# Setting biaxial strain in the (001) plane so that TiNiSi2 (P4/mmm) has the wanted mean nearest-neighbour distance

We look for the biaxial strain in the (001) plane that brings the mean nearest-neighbour distance of TiNiSi2 (P4/mmm) to 2.6035 Å, within 0.0005 Å, calculating each setting with PET-OMat-S in UPET. The settings available for the runs are -3, -1.5, 0, +1.5 and +3 %, and no others.

We start at 0 % and get 2.5976 Å. So far the result is too low. We know that stretching a crystal usually moves its atoms apart, so the next run uses +3 %. It gives 2.6032 Å. This meets the target of 2.6035 Å within the tolerance. The search is complete.